The volume per atom of GaIn3Te2Se2 (Cm) as a function of strain along [100] under uniaxial stress

My aim in this section is to find the strain along [100] under uniaxial stress at which GaIn3Te2Se2 (Cm) attains a volume per atom of 30.30 Å³, to within 0.01 Å³. The calculations were done with LDA, using SIESTA. The available data are limited to the settings -1.5, -1, -0.5 and 0 %.

At −1 %, the starting point, the result is 30.20 Å³.

It is known that stretching a crystal usually gives it more volume. With the current value too low, this points me towards −0.5 %, where the result is 30.29 Å³. This lies within the tolerance of the target, so I end the search here, after two runs.